The target is a volume per atom of 22.34 Å³ for AlAs (zinc blende), with a tolerance of 0.05 Å³. We vary the biaxial strain in the (001) plane and compute each setting with r2SCAN in GPAW 26.7.0. Runs are possible only at -3, -2, -1 and 0 %, and the search therefore stays within this set.

At 0 %, the first calculation yields 22.94 Å³. So far the value is too high. We know that stretching a crystal usually gives it more volume. The next run therefore uses -1 % and returns 22.70 Å³.

We keep the direction and extend it to -2 %. The result is 22.45 Å³. Since the last step helps but does not reach the target, we move on to -3 % and find 22.19 Å³. The search ends without a match. Settings -3 % and -2 % sit next to each other and their results enclose 22.34 Å³, yet both miss the tolerance. The nearer one is -2 % at 22.45 Å³. Interpolating linearly between them gives roughly -2.4 %.